Using PBE in VASP 6.6.1, we look for the strain along [010] under uniaxial stress that brings the mean nearest-neighbour distance of AlIn3Sb3As (Pm) to 2.7267 Å, within 0.0007 Å. We treat the settings as a discrete list: 0, +1.2, +2.4 and +3.6 %. A run at any value outside this list is not possible.

The first run, at 0 %, gives 2.7211 Å. The last value is too low, and stretching a crystal usually moves its atoms apart. So we step to +2.4 %, where the calculation returns 2.7302 Å. A linear estimate from the last two runs points to about +1.5 %. We run at +1.2 %, the closest setting we have, and get 2.7264 Å. This is within the tolerance, so the search stops here.